### A set volume per atom sought among crystals that contain tin

Calculations with PBE in VASP were run on 11 crystals that contain tin, one at a time, to find one whose volume per atom reached 28.90 Å³ within 0.60 Å³.

Candidates, with their mean atomic mass already known:

| candidate | structure | mean atomic mass (u) |
|---|---|---|
| Mn3Sn | Fm-3m | 71 |
| ZnSn2N2 | P6/mmm | 66 |
| SnC4 | Im-3m | 33 |
| GeSn4 | I4/m | 109 |
| Ge7Sn | P-43m | 78 |
| SnBi2O | P-3m1 | 138 |
| CdSn2 | fluorite | 117 |
| NbSn2 | fluorite | 110 |
| SnH | P6_3mc | 60 |
| Sn2H3Br | P4mm | 53 |
| Sn3I2 | P-3m1 | 122 |

Previous results for crystals that contain tin had shown that the volume per atom was mostly larger where the mean atomic mass was higher. This was used to pick candidates.

Run 1 was on NbSn2. The volume per atom came to 25.65 Å³. Too low, so a crystal with a higher mean atomic mass was taken next: Sn3I2 (mean atomic mass 122 u). It gave 45.47 Å³. Result too high. Moved to a lower mean atomic mass with CdSn2 (117 u): 29.15 Å³. Its result lay within the tolerance, so this was the crystal looked for. The search ended after three runs.